**Screening crystals that contain boron for a target effective electron mass**

We look for a crystal with an effective electron mass of 0.27 mₑ, within 0.03 mₑ, among 11 crystals that contain boron. Each candidate is calculated separately with rev-vdW-DF2, using VASP 6.6.1. Earlier calculations provide the minimum direct gap for every candidate. These values are collected in the following table.

```
candidate	structure	minimum direct gap (eV)
GaB3N4	C2/m	1.84
AlB3P2N2	P3m1	0.69
ScBN2	Pmma	1.38
InB2N3	P6_3/mcm	2.32
AlB4P2N3	Cm	1.55
Al4B4PN7	Pmm2	1.64
AlB5P2N4	P3m1	0.99
Ga2InBN4	P3m1	0.94
Al3B3PN5	Cm	1.65
B2SbN3	P6_3/mcm	0.58
Al2B2AsN3	P-6m2	0.63
```

Among crystals that contain boron, a larger minimum direct gap has mostly gone together with a larger effective electron mass in earlier results, and the search uses this as a guide.

The first candidate is AlB3P2N2, and its effective electron mass comes out as 0.34 mₑ.

To bring the value down toward the target, we move to a smaller minimum direct gap with B2SbN3, whose minimum direct gap is 0.58 eV. Its result is 0.28 mₑ.

This crystal meets the requirement, and the search is complete after two runs.